Out of 13 crystals that contain germanium, which one has an effective hole mass of 1.286 mₑ, within 0.040 mₑ? We calculate effective hole mass one candidate at a time with r2SCAN+D3(BJ) in GPAW. Let's start from what we have: the band gap of every candidate, known from earlier calculations.

```
candidate   structure  band gap (eV)
Ge2SnPb3P6       P31m            0.6
GeO2           rutile            2.4
Ge3Sb2O9       P6_3/m            3.6
GeSnSe2S2          P1            1.9
GeSnSe2S2        C2/m            0.5
GeSn3Se4S4         P1            1.9
GeP              C2/m            0.7
GeSnSe3S           Pm            0.3
GeSeS              Pc            1.9
GeSn2Se5S          Cm            0.6
GeSnO3           C2/m            0.8
GeSn3Se4S4      P-3m1            0.4
Al2GeSe         I-42d            1.5
```

So to pick the next candidate, we lean on what earlier results show for crystals that contain germanium: those with a larger band gap mostly have a larger effective hole mass. The first candidate is Ge2SnPb3P6, which gives 0.433 mₑ. Since the result is below the target, we pick GeO2 with its larger band gap of 2.4 eV. That gives 1.292 mₑ. So this is the crystal we were looking for.